Among 12 crystals of two elements, I wanted one with a volume per atom of 24.1 Å³, to within 0.7 Å³. The volume per atom was calculated with PBEsol in Quantum ESPRESSO for one candidate at a time. For each candidate the mean atomic mass is already known and given here.

| candidate | mean atomic mass (u) |
|---|---|
| LaPt (Cmcm) | 167.00 |
| YC2 (I4/mmm) | 37.64 |
| TiO2 (rutile) | 26.62 |
| PtTe (P4_2/mmc) | 161.34 |
| Nb3Ga (Pm-3n) | 87.11 |
| Cs2Te3 (Cmc2_1) | 129.72 |
| LaPb3 (Cu3Au type) | 190.13 |
| Nb4Se3 (R-3m) | 86.93 |
| Li3N (P6_3/mmc) | 8.71 |
| SiO2 (Cmce) | 20.03 |
| CrF3 (R-3c) | 27.25 |
| LiIr (WC type) | 99.58 |

Earlier results for crystals of two elements show that those with a higher mean atomic mass mostly have a larger volume per atom. I used this to guide the choice.

I began with LiIr and got 13.1 Å³. Since the result is below the target, I picked LaPt, with a higher mean atomic mass of 167.00 u. Its result is 24.3 Å³. This is the crystal I was looking for, so the search ends here.